**The mean nearest-neighbour distance of crystals of two elements and the search for a match**

There are 11 crystals of two elements to choose from. We want one with a mean nearest-neighbour distance of 2.5123 Å, give or take 0.0100 Å. Each candidate is calculated in turn with HSEsol in the unnamed code. We already know the mean atomic mass of all candidates. Here it is.

```
candidate  structure  mean atomic mass (u)
MoP        NiAs type                 63.46
CrP        NiAs type                 41.48
Zr2C            R-3m                 64.82
Sn7C           P-43m                105.37
Nb2Ru         I4/mmm                 95.63
Y2O3            R-3c                 45.16
Cu3Au       P6_3/mmc                 96.90
MoAs            Pnma                 85.44
V2Sn          I4/mmm                 73.53
CoW             Pmma                121.39
Zr2C       CdI2 type                 64.82
```

Among crystals of two elements, a higher mean atomic mass mostly goes with a larger mean nearest-neighbour distance, according to earlier results. The search uses this to pick the next candidate.

We start with Zr2C (CdI2 type). The result is 2.2771 Å. That falls short. Next is Cu3Au, whose mean atomic mass is higher at 96.90 u. The calculation yields 2.5822 Å. A straight line through the last two results puts the target at a mean atomic mass of about 89.55 u. Of the crystals left, MoAs comes closest, at 85.44 u. It gives 2.5146 Å. This is the crystal the search was looking for.